For ZnSe (zinc blende), the mean nearest-neighbour distance is to be brought to 2.4340 Å, within 0.0010 Å, by varying the pressure. Calculations with MACE-MPA-0+D3(BJ) in MACE 0.3.16 supply the values. Runs can be performed at 0, 0.5, 1 and 2 GPa and at no other settings.

At 1 GPa, the starting point, the result is 2.4446 Å. It is established that pressure usually brings the atoms closer together. With the value so far too high, the search continues at 2 GPa. The result is 2.4333 Å. The target was 2.4340 Å. This result is within the tolerance, so no further run is needed. By interpolation between the runs, the value of exactly 2.4340 Å falls at about 1.938 GPa.